To find a formation energy of -1.08 eV/atom, within 0.06 eV/atom, among 9 crystals that contain cadmium, we calculate the formation energy of single candidates in turn, with PBEsol in VASP 6.6.1.

Below is the mean nearest-neighbour distance of each candidate, taken from earlier calculations.

```
candidate,mean nearest-neighbour distance (Å)
CdCu3Sn2O8 (Imm2),2.018
Zn5Cd3 (Pmm2),2.760
InCd2 (I4/mmm),2.873
Mg2Cd3O5 (R3m),2.059
In8CdPd (C222),2.771
NbCd3 (Cu3Au type),2.994
CdAs2O6 (P-31m),1.902
Cd2SeS (P-4m2),2.561
HgCdSe2 (R3m),2.646
```

For crystals that contain cadmium, earlier results suggest that mean nearest-neighbour distance and formation energy mostly rise together. A candidate with a larger mean nearest-neighbour distance is therefore likely to have a higher formation energy, and we choose accordingly. The search opens with CdAs2O6. Its formation energy is -1.36 eV/atom. Too low, then, and so the next candidate should have a larger mean nearest-neighbour distance. We take CdCu3Sn2O8 (2.018 Å) and find -1.10 eV/atom. This value is within the tolerance, so this crystal is the one we wanted.